**How the biaxial strain in the (0001) plane is chosen to give Zn3HgS4 (P3m1) a wanted band gap**

For Zn3HgS4 (P3m1), a band gap of 0.801 eV is wanted, with a tolerance of 0.004 eV. The biaxial strain in the (0001) plane is changed from run to run, and the band gap is calculated each time with PBEsol in the unnamed code. The choice of settings is limited, since a run can be set up only at -2, -1, 0, +1 and +2 %.

The first run is made at 0 %, and a value of 0.826 eV is obtained.
Since the value is too high and the right direction is not yet known, a second run is made at -1 %. This gives 0.800 eV.
This is within the tolerance, so the search is complete.